A search is made among 9 crystals of three elements for a minimum optical phonon frequency of 164 cm⁻¹, within 5 cm⁻¹. One candidate at a time is calculated, with PBEsol in GPAW 26.7.0.

Values of bulk modulus from earlier calculations are given for each candidate in the table below.

| candidate | structure | bulk modulus (GPa) |
|---|---|---|
| In3As2P | Imm2 | 60.1 |
| KAgCl2 | P-3m1 | 33.9 |
| TaSiC2 | R3m | 209.7 |
| NaGaSe2 | I4/mcm | 31.5 |
| MgSnN2 | P3m1 | 121.6 |
| MnInCl3 | R3m | 34.3 |
| CsCdP | P4/nmm | 22.7 |
| TaNiSi | half-Heusler | 202.5 |
| GePbC2 | P-4m2 | 138.8 |

Among crystals of three elements, a higher bulk modulus has mostly gone with a higher minimum optical phonon frequency in earlier results. The choice is guided by this.

The search starts with In3As2P, for which a minimum optical phonon frequency of 52 cm⁻¹ is obtained.

To bring the result up, TaNiSi is calculated next, with a higher bulk modulus of 202.5 GPa. It gives 241 cm⁻¹.

A straight line through the last two points meets the target at a bulk modulus of about 144.5 GPa. GePbC2 is taken as nearest, at 138.8 GPa, and gives 134 cm⁻¹.

Result of the search: no match. The bulk modulus of the wanted crystal is bounded by the results so far and by the search rule to the range from 138.8 GPa to 202.5 GPa. The untried candidates include no crystal in this range. The closest value, 134 cm⁻¹, was obtained for GePbC2.